Which of these 14 crystals that contain lutetium has a band gap of 3.767 eV, within 0.100 eV? The band gap is calculated with PBEsol in FLEUR, one candidate at a time. The structures used here come from an earlier relaxation with PBE. The table below gives the known mean atomic mass of each candidate.

```
candidate           mean atomic mass (u)
LuYAl2O6 (I-42m)                    41.4
K2LaLuS4 (C2/m)                     65.0
LuGaIn2O6 (P-6m2)                   57.0
LuTaN2F2 (P-4m2)                    70.3
LuGa5Co (P4/mmm)                    83.2
Lu2Ga8Cu (P4/mmm)                   88.3
LuInAu2 (Heusler)                  170.9
LaLuO3 (I4/mcm)                     72.4
RbLuO2 (R-3m)                       73.1
NaLuSeS (I4_1md)                    77.2
LaLuIr6B4 (P6/mmm)                 125.9
LuScP2 (P4/mmm)                     70.5
LuGaO3 (P6_3/mmc)                   58.5
LuRh3B (Pm-3m)                      98.9
```

Earlier results for crystals that contain lutetium show that those with a higher mean atomic mass mostly have a smaller band gap. This helps decide which candidate to try next.

First up is LuGaIn2O6. Its band gap comes out at 1.266 eV.

That is too low, so next comes a crystal with a lower mean atomic mass: LuYAl2O6, at 41.4 u. It gives 3.767 eV.

This crystal is the one we were after, and the search ends.